The question is at which biaxial strain in the (001) plane the mean nearest-neighbour distance of Sc2InN3 (C2/m) equals 2.255 Å, to within 0.001 Å. It is answered by SevenNet-0 calculations carried out in SevenNet 0.13.0. Runs are available only at the following settings: -2.4, -1.6, -0.8 and 0 %.

Starting at -2.4 %, the result is 2.228 Å. The current result is too low. It is known that stretching a crystal usually moves its atoms apart. Accordingly, -1.6 % is chosen next. Result: 2.242 Å. The last two results, joined by a straight line, put the target near -0.86 %. The run is made at -0.8 %, the closest available setting, and gives 2.249 Å. Assuming a linear dependence between the last two runs gives -0.11 %. The closest setting available, 0 %, yields 2.255 Å. The result agrees with the target of 2.255 Å within the tolerance. The search is complete after four runs.

All runs described above are listed below in order of execution.

| strain (%) | mean nearest-neighbour distance (Å) |
|---|---|
| -2.4 | 2.228 |
| -1.6 | 2.242 |
| -0.8 | 2.249 |
| 0 | 2.255 |